**Target density within a group of crystals of space group Imm2 that contain phosphorus**

Search over 14 crystals of space group Imm2 that contain phosphorus for a density of 3.2 g/cm³, within 0.1 g/cm³. Method: WC. Program: SIESTA. One candidate per run. The mean atomic mass is known for all candidates and is given here.

```
candidate  mean atomic mass (u)
ZrMoP2                     62.3
Al2GaAsP2                  43.4
TaNbP2                     84.0
Ga3Sb2P                    80.6
Al5As4P                    46.6
Al5As3P2                   42.2
GaIn2AsP2                  72.7
Ga5As3P2                   63.5
Al5AsP4                    33.4
Al3SbAsP                   51.4
AlIn2SbP2                  73.4
Al3As2P                    43.6
In3SbAsP                   95.4
Ga3SbAsP                   72.8
```

Trend for crystals of space group Imm2 that contain phosphorus: higher mean atomic mass, mostly higher density. Used to guide the search. The search starts with AlIn2SbP2. The result is 4.5 g/cm³. Too high, so the search moves to a lower mean atomic mass. ZrMoP2 has 62.3 u and gives 6.4 g/cm³. For ZrMoP2, the value moved the wrong way. The mean atomic mass is not the only factor. The search goes on. To lower the result, we choose a lower mean atomic mass. The candidate Al5AsP4 (33.4 u) gives 2.6 g/cm³. Linear estimate: a mean atomic mass of about 38.0 u. Nearest remaining candidate: Al5As3P2, with 42.2 u. Result: 3.1 g/cm³. This is the crystal searched for. The search ends.